Target: a shear modulus of 129 GPa, within 5 GPa, among 16 crystals that contain aluminium. Method: PET-MAD-S 1.6+D3(BJ) in UPET 0.3.1, one candidate per run. For each candidate, the table lists the mean nearest-neighbour distance obtained in earlier calculations.

```
candidate             mean nearest-neighbour distance (Å)
AlCuSeS (Cc)                                        2.292
Al4GaN5 (R3m)                                       1.889
Al5InAs2P4 (Cm)                                     2.393
AlIn3SbAsP2 (Pmm2)                                  2.516
AlInSbAs (P3m1)                                     2.546
Sc4AlGaN6 (Pmmn)                                    2.131
Y6AlGaN8 (C2/m)                                     2.316
Al2Ga2InN5 (Cm)                                     1.917
Al3Ga4As7 (R3m)                                     2.443
AlGa2P3 (P3m1)                                      2.351
AlGaIn2Sb4 (Cm)                                     2.689
Al2B3As5 (Cm)                                       2.148
Al5In3As2P6 (C2)                                    2.413
Al4AsP3 (I2_12_12_1)                                2.373
Sc5Al3N8 (Cmm2)                                     2.097
V3Al3N8 (R-3m)                                      1.860
```

Among crystals that contain aluminium, a larger mean nearest-neighbour distance has mostly gone together with a lower shear modulus in earlier results. The search uses this as a guide.

Starting with Al5InAs2P4, the calculated shear modulus is 42 GPa. Because the last result falls short of the target, Al2Ga2InN5 is taken next for its smaller mean nearest-neighbour distance of 1.917 Å. Its result is 105 GPa. The value is too low, so the search turns to a smaller mean nearest-neighbour distance: V3Al3N8, at 1.860 Å, gives 130 GPa. The deviation is within the tolerance. The crystal sought has therefore been found after three runs.